### Choice of pressure for a required bulk modulus in SiC (zinc blende)

The bulk modulus of SiC (zinc blende) depends on the pressure. Target: 260 GPa, tolerance 4 GPa. Each run is a PBEsol calculation in Quantum ESPRESSO. Runs are possible at 0, 5, 10 and 20 GPa only.

We begin at 5 GPa and get 240 GPa. That is too low. One run does not show which way to go, so a second run is made at 0 GPa. It gives 221 GPa. The last two points, joined by a straight line, hit the target near 10.3 GPa. Next run: 10 GPa. Result: 259 GPa. The target was 260 GPa. This result is within the tolerance, so the search stops.

All runs are listed below in the order they were made.

```
pressure (GPa)  bulk modulus (GPa)
5                              240
0                              221
10                             259
```